### Finding the pressure that gives Hf2SiC (R-3m) the wanted lattice parameter c

At which pressure does Hf2SiC (R-3m) have a lattice parameter c of 19.769 Å? We accept a deviation of 0.010 Å. The calculations use PBE in GPAW 26.7.0. The available settings are 0, 2, 4 and 8 GPa. No other values can be used.

Run 1 is at 8 GPa. We get 19.632 Å. The current value is too low. Because pressure usually shortens the lattice parameters, the next setting is 4 GPa. This run gives 19.770 Å. The run at 4 GPa gives 19.770 Å. This is within the tolerance, so the search ends after two runs.